Finding which of the 10 sheets that contain hydrogen has an electron affinity of 1.36 eV, within 0.05 eV, meant calculating the candidates one after the other, which I did with HSE06@PBE in GPAW 26.7.0. I should add that the structures used here had already been relaxed with r2SCAN+D3(BJ).

For each candidate, the band gap is known from earlier calculations. Here they are:

\begin{tabular}{lrr}
\hline
candidate & form & band gap (eV) \\
\hline
ZnCdH4O4 & 2 layers & 3.830 \\
SiH & 2 layers & 2.845 \\
Mg2H2O3 & 2 layers & 4.310 \\
AlHO2 & 4 layers & 6.071 \\
CdH2O2 & 4 layers & 3.454 \\
LiHO & single layer & 5.618 \\
MgCdH4O4 & single layer & 4.175 \\
ZnH2O2 & 2 layers & 4.221 \\
CaH2O2 & 3 layers & 5.366 \\
SnH4N2F2 & 2 layers & 4.813 \\
\hline
\end{tabular}

Earlier results for sheets that contain hydrogen show that those with a larger band gap mostly have a smaller electron affinity, and I used this to guide the choice.

I started with ZnCdH4O4, whose electron affinity came out at 1.58 eV.

To bring the value down, the next candidate needed a larger band gap, so I took MgCdH4O4 (4.175 eV), which gave 1.34 eV.

This is therefore the crystal the search was meant to find, reached after two runs.